For AlN (wurtzite), the pressure giving a c-axis lattice thermal conductivity at 300 K of 397 W/(m K) (within 8 W/(m K)) is determined by PET-OMAD-S+D3(BJ) calculations in UPET. Calculations are available only at 0, 5, 10 and 20 GPa.

Starting at 5 GPa, the result is 355 W/(m K). Since the value is too low and one point gives no direction, 10 GPa is tried next, giving 400 W/(m K). With 400 W/(m K) at 10 GPa, the search ends after two runs. Exactly 397 W/(m K) corresponds, by interpolation, to about 9.67 GPa.